We are looking among 11 crystals that contain sodium for one with a maximum zone-centre phonon frequency without LO shift of 635.0 cm⁻¹, to within 20.0 cm⁻¹. Each candidate is calculated separately with PET-OMat-S in UPET. Earlier calculations give the bulk modulus for each candidate, as listed below.

| candidate | structure | bulk modulus (GPa) |
|---|---|---|
| NaLi2ZrCuSe4 | P-42m | 24.9 |
| Na2WSnO6 | R-3 | 136.7 |
| NaLaSn2S6 | P4/mmm | 53.1 |
| Ba2NaLiP2 | P-62m | 33.9 |
| Na2CdSnSe4 | C2/m | 35.0 |
| Na2Cu2MoO6 | C2/m | 65.8 |
| Na2TaO3 | C2/m | 88.8 |
| CsNaNbSe2 | P3m1 | 23.9 |
| Na2Au2GePb | Cm | 40.1 |
| NaHgSb | P4/nmm | 22.9 |
| Na6SeC | R-3m | 9.7 |

Among crystals that contain sodium, a higher bulk modulus mostly goes with a higher maximum zone-centre phonon frequency without LO shift, according to earlier results. This tells us where to look first.

The first candidate is NaLaSn2S6. Its maximum zone-centre phonon frequency without LO shift comes out as 329.6 cm⁻¹.

That is too low, so next we take a crystal with a higher bulk modulus: Na2TaO3, whose bulk modulus is 88.8 GPa. It gives 634.9 cm⁻¹.

That is within the tolerance, so this is the crystal we were looking for.